### Finding the pressure that gives Si5Ge3Sn2 (R3m) a target lattice parameter c

We want to find the pressure at which Si5Ge3Sn2 (R3m) has a lattice parameter c of 50.7404 Å, to within 0.0200 Å, using GFN1-xTB in tblite. Only the settings 0, 0.5, 1 and 2 GPa are available for runs, so the search is limited to these.

The first run, at 2 GPa, gives 50.5887 Å.

Our current value is too low. Physics points the way here: pressure usually shortens the lattice parameters. Following that, we moved to 0.5 GPa and obtained 50.8184 Å.

From a straight line through the previous two points, the target should lie at roughly 1.01 GPa. Running at the nearest setting, 1 GPa, gives 50.7356 Å.

This lies within the tolerance of the target, so the search ends here, after three runs.